The work function across films that contain gold: locating a target value

Sequential r2SCAN calculations in VASP 6.6.1 are used to identify, among 13 films that contain gold, a crystal with a work function of 2.620 eV within 0.090 eV. For each candidate, the mean nearest-neighbour distance is available from earlier calculations and is given in the table below.

```
candidate        crystal structure    film  mean nearest-neighbour distance (Å)
LaAu(010)                     Cmcm   5.7 Å                                 3.08
AgAu2(0001)              CdI2 type  21.1 Å                                 2.89
ScAuSi(11-20)                P-6m2   4.2 Å                                 2.61
YAuSn(110)            half-Heusler   9.4 Å                                 2.84
CuAgAu2Sn2(100)               Immm   7.9 Å                                 2.69
CuAuSnBi(11-20)               P3m1   6.5 Å                                 2.68
Ca3Au(010)                    Pnma   4.9 Å                                 2.97
NiAuSn(001)                 I4/mmm  12.5 Å                                 2.66
BaAu2Sn2(100)               P4/nmm   4.8 Å                                 2.84
AuSn4(001)                    Ccce   6.5 Å                                 2.70
Cu3AuSn4(10-10)              P-3m1   3.6 Å                                 2.59
InAuO2(10-10)                 R-3m   4.8 Å                                 2.02
AuSn(110)                   P4/mmm  14.6 Å                                 2.96
```

For films that contain gold, a smaller work function is mostly found together with a larger mean nearest-neighbour distance, according to earlier results. Candidates are chosen accordingly.

1. The first candidate, NiAuSn(001), gives a work function of 4.507 eV.
2. The next candidate, LaAu(010), has a larger mean nearest-neighbour distance of 3.08 Å, chosen because the last result was too high. Its result is 2.642 eV.

As this result lies within tolerance of the target value, this crystal is the one sought.